This search varies the share of Ge replaced by Si for In2Ge2O7 (C2/m). The target is a lattice parameter b of 8.8308 Å, give or take 0.0020 Å. The calculations use PBEsol in the unnamed plane-wave code. We can run at 0, 10, 16.67 and 25 %. No other settings are possible.

We start at 0 %. The result is 8.8676 Å. The first run at an extreme setting gave a value that was too high. This leaves settings on one side only. We therefore try 10 %. The result is 8.8590 Å. The value moved toward the target but did not reach it. A run further on, at 16.67 %, gives 8.8441 Å. A straight line through the last two runs reaches the target at about 22.6 %. The nearest available setting is 25 %. It gives 8.8311 Å. This is close enough to the target of 8.8308 Å. The search is complete.

The table gives each run in the sequence in which it was done.

| share replaced (%) | b (Å) |
|---|---|
| 0 | 8.8676 |
| 10 | 8.8590 |
| 16.67 | 8.8441 |
| 25 | 8.8311 |